Which strain along [1-100] under uniaxial stress gives Al2TeC (R3m) a volume per atom of 18.53 Å³, to within 0.01 Å³? Runs with SevenNet-l3i5 in SevenNet settle the question. Only the settings -3, -2, -1 and 0 % are available for runs.

Run one uses -3 % and returns 18.27 Å³.

So far the result is too low. We know that stretching a crystal usually gives it more volume. This tells us which side to search, and the next run uses -1 %, which gives 18.44 Å³.

Drawing a straight line through the last two results puts the target near +0.1 %. The run at 0 %, the nearest setting, gives 18.53 Å³.

With this result the search is complete.